Sn (diamond): adjusting strain along [110] under uniaxial stress to obtain a required mean nearest-neighbour distance

The mean nearest-neighbour distance of Sn (diamond) is to be brought to 2.836 Å, within 0.001 Å, by adjusting the strain along [110] under uniaxial stress. All runs use PET-MAD-S 1.6 in UPET 0.3.1. The admissible settings are limited to -3, -2, -1 and 0 %.

Starting at -1 %, the value obtained is 2.842 Å. At this stage the result is too high. It is known that stretching a crystal usually moves its atoms apart. The search therefore moves to -3 %, where the value is 2.828 Å. A linear estimate from the last two results places the target near -1.9 %. At -2 %, the closest setting available, the value is 2.835 Å. With this result inside the tolerance, the search stops.